Screening crystals that contain antimony for a target density

We have 9 crystals that contain antimony. We want one with a density of 4.048 g/cm³, give or take 0.080 g/cm³. Each candidate is calculated in turn, using SCAN in GPAW. Each candidate's mean atomic mass is known in advance. The table gives it:

```
candidate,structure,mean atomic mass (u)
AlGa3SbP3,P3m1,56.35
Al2SbAs,P-4m2,62.66
Na3Sb,Fm-3m,47.68
Al2Ga2SbAs3,P-4m2,67.49
Al3InSb2As2,Pmm2,73.64
Rb3Sb,Fm-3m,94.54
YSb,rock salt,105.33
AlGaSbAs,R3m,73.35
Ga3InSb4,P-43m,101.38
```

Among crystals that contain antimony, a higher mean atomic mass mostly goes with a higher density. This guides our choice. We begin with Al3InSb2As2. Its calculated density is 4.513 g/cm³. Since the value exceeds the target, the next candidate should have a lower mean atomic mass. This is Al2SbAs, at 62.66 u, which yields 4.024 g/cm³. We have found the crystal we were looking for. The search is over.